For BN (wurtzite), the thickness of a film with (11-20) faces is sought at which the surface energy equals 2.184 J/m² within 0.001 J/m². All runs use PBE in VASP. Of all possible settings, only 3.8, 6.4, 8.9 and 11.5 Å are covered by calculations.

The search begins at 3.8 Å, with a result of 2.464 J/m². Too high a value at the very first setting, which lies at one end of the range, leaves settings on one side only. Of these, 6.4 Å is tried next and gives 2.208 J/m². Moving further in the same direction, to 8.9 Å, gives 2.184 J/m². Here the result is close enough to 2.184 J/m² to fall within the tolerance, which ends the search.